Finding the biaxial strain in its plane that gives MoSe2 (single layer) the wanted maximum zone-centre phonon frequency without LO shift

We're searching for the biaxial strain in its plane that gives MoSe2 (single layer) a maximum zone-centre phonon frequency without LO shift of 296.2 cm⁻¹, plus or minus 1.0 cm⁻¹, by running GFN1-xTB in tblite 0.8.0 at several settings. We can only run the calculation at a fixed set of settings, namely -3, -1.5, 0, +1.5 and +3 %.

We start at 0 % and get 302.3 cm⁻¹. That's over the target, and a single run doesn't show the direction. So we try +1.5 %, and that gives 296.4 cm⁻¹. This result is within the tolerance, which ends the search.